Screening crystals of space group R3m for a given density

Which of 10 crystals of space group R3m has a density of 5.484 g/cm³, within 0.100 g/cm³? The density is calculated with PBE in the unnamed plane-wave code, one candidate at a time.

The candidates and their known mean atomic masses:

```
candidate,mean atomic mass (u)
HfAlWC,100.33
AlIn4Sb3N2,87.96
Al2Ga3As4P,59.38
NaNbO3,32.78
Cd2TeSe,107.85
Na3SI,45.59
MgSiGe,41.67
ScTlTeSe,113.98
BaCaNCl,56.72
Al4BiSbAs2,73.56
```

The search is guided by earlier results for crystals of space group R3m, in which a higher mean atomic mass mostly came with a higher density. First, BaCaNCl is calculated. Result: 4.027 g/cm³. The value is too low. The candidate Al4BiSbAs2 has a higher mean atomic mass, 73.56 u, and its result is 4.455 g/cm³. Since the value is below the target, the search moves to a higher mean atomic mass. AlIn4Sb3N2, at 87.96 u, yields 5.563 g/cm³. With this result inside the tolerance, the crystal is identified and the search is complete after three runs.